**Reaching a wanted band gap in AlInO3 (R32) by adjusting the biaxial strain in the (10-10) plane**

We now ask at which biaxial strain in the (10-10) plane the band gap of AlInO3 (R32) reaches 2.59 eV, to within 0.01 eV, and we answer this with calculations using PBEsol in VASP 6.6.1. The calculations, however, can be carried out only at -2, -1, 0, +1 and +2 %, so any answer has to come from among these settings.

Our first run is made at 0 % and returns 2.52 eV. This is too low, and a single run does not tell us which way to move, so we make a second run at +2 %. It gives 2.33 eV. By a linear estimate from the last two runs, the target should lie at about −0.7 %. The run at −1 %, the nearest setting available, gives 2.56 eV. That step moved the right way yet fell short, so the next run is at −2 %, further along, and it yields 2.58 eV. That falls within the tolerance, so no further runs are needed, and the search is complete after four runs.

The table below collects all of the runs just described, listed in the order in which they were carried out.

| strain (%) | band gap (eV) |
|---|---|
| 0 | 2.52 |
| 2 | 2.33 |
| −1 | 2.56 |
| −2 | 2.58 |